Tuning the volume per atom of GeO2 (P6_222) by pressure

At which pressure does the volume per atom of GeO2 (P6_222) equal 16.3 Å³, within 0.1 Å³? The question is answered by PBE calculations in CP2K. Runs are restricted to the settings 0, 3, 6 and 9 GPa.

The search begins at 0 GPa, where the result is 16.9 Å³. At this stage the result was too high. It is known that pressure lowers the volume per atom. Accordingly, the search moved to 6 GPa, where the calculated value was 15.7 Å³.

Drawing a straight line through the two latest results gives about 3.0 GPa for the target. The run is made at 3 GPa, the nearest available setting, and yields 16.3 Å³. This satisfies the tolerance. In total the search comprised three runs.